Which value of the strain along [001] under uniaxial stress gives Sc2AlInN4 (P4/mmm) the wanted volume per atom

The aim was a volume per atom of 10.937 Å³ for Sc2AlInN4 (P4/mmm), within 0.004 Å³, by varying the strain along [001] under uniaxial stress. Calculations used PBEsol in VASP 6.6.1. Only -1.5, -1, -0.5 and 0 % are available as settings for the runs.

We started at 0 %. This gives 10.989 Å³. It is known that stretching a crystal usually gives it more volume. The result so far was too high, so the next setting was −0.5 %. This gave 10.962 Å³. A straight line through the last two runs points to about −0.96 %. The run at −1 %, the nearest setting, gives 10.935 Å³. The result is close enough to 10.937 Å³, so no further runs were needed.